### Tuning the pressure of Ca (fcc) by isotropic strain

The question is at which isotropic strain the pressure of Ca (fcc) comes to 1.6 GPa to within 0.1 GPa. It is answered by calculations with PBEsol in the unnamed plane-wave code. Only the settings -3, -2.5, -2, -1.5, -1, -0.5, +0.5, +1, +1.5, +2, +2.5 and +3 % are available for the calculations.

At −3 % the first result is 1.9 GPa. At this stage the result is too high, and compressing the lattice raises the pressure. Setting −1 % is therefore run next. It gives 0.6 GPa. On a linear estimate the target lies at about −2.54 %. Of the settings available, −2.5 % is nearest. It gives 1.6 GPa. That lies within the tolerance, and no further runs are needed.